The target is a density of 5.235 g/cm³ for ZrVMoSi6 (P2), within 0.010 g/cm³. To find the biaxial strain in the (001) plane that gives it, runs with PET-MAD-S 1.6 in UPET were made. Only the following settings are available for the runs: -0.8, 0, +0.8 and +1.6 %.

At -0.8 %, the first run gives 5.427 g/cm³.

So far the value is too high. Since stretching a crystal usually lowers its density, the next setting lies on the side that corrects this, and +0.8 % gives 5.294 g/cm³.

A straight line through the last two runs reaches the target at about +1.51 %. The nearest available setting is +1.6 %, which gives 5.229 g/cm³.

With this, the search is complete after three runs.